Find the pressure for which the volume per atom of Li (diamond) is 21.26 Å³, to within 0.60 Å³. The volume per atom comes from PBE calculations in the unnamed plane-wave code. The available settings are 0, 0.3, 0.7, 1.5, 3, 5, 7.5 and 10 GPa. There are no runs at any other setting.

The first calculation, at 3 GPa, yields 18.41 Å³. We know that pressure lowers the volume per atom. With the current value too low, that points to 0 GPa, and the run there gives 25.61 Å³. On a straight line through the last two results, the target sits at about 1.81 GPa. At 1.5 GPa, the nearest setting, we get 20.91 Å³. Inside the tolerance. The search finishes after three runs.